**Setting the density of ZnSnO2 (P4mm) by varying the pressure**

At which pressure does the density of ZnSnO2 (P4mm) reach 5.560 g/cm³, within 0.010 g/cm³? Runs with r2SCAN+D3(BJ) in VASP answer this. The available settings are 0, 0.5, 1 and 1.5 GPa. No other setting can be run.

The search begins at 0 GPa, with a result of 5.406 g/cm³.

It is known that pressure raises the density. Because the current value is too low, the next run used 1 GPa and obtained 5.560 g/cm³.

That result is within the tolerance, and the search stops after two runs.